### Minimum optical phonon frequency of HfO2 (single layer) as a function of biaxial strain in its plane

For HfO2 (single layer), the biaxial strain in its plane is sought that gives a minimum optical phonon frequency of 227 cm⁻¹ to within 3 cm⁻¹. Each setting is evaluated with PBE in VASP 6.6.1. Because the runs were restricted to -1.2, 0, +1.2 and +2.4 %, intermediate settings are not considered here.

At 0 %, the initial calculation yields 272 cm⁻¹. The value is too high. Since one run alone does not indicate the direction, a second calculation follows at +1.2 %, yielding 250 cm⁻¹. According to a linear estimate from the last two runs, the target lies at about +2.5 %. A run at the nearest available setting, +2.4 %, gives 227 cm⁻¹. With 227 cm⁻¹ at +2.4 %, the target of 227 cm⁻¹ is met, and three runs were needed.